Using PBE in VASP 6.6.1, I searched for the strain along [1-100] under uniaxial stress at which Li2TaNbO6 (R-3) has a transverse strain of -0.309 %, to within 0.030 %. The available runs cover -1.5, -0.75, +0.75 and +1.5 % and nothing in between.

The first run, at -0.75 %, gives 0.161 %. With the value too high, I used what is known from physics: a crystal that is stretched in one direction usually shrinks across it. That pointed me to +0.75 %, and the run gave -0.163 %.

From a straight line through the last two runs I expect the target near +1.43 %, so I go to +1.5 %, the closest available. The result is -0.320 %. That is close enough, so no further runs were needed.

The table below gives every run, in the order in which I ran them.

| strain (%) | transverse strain (%) |
|---|---|
| -0.75 | 0.161 |
| 0.75 | -0.163 |
| 1.5 | -0.320 |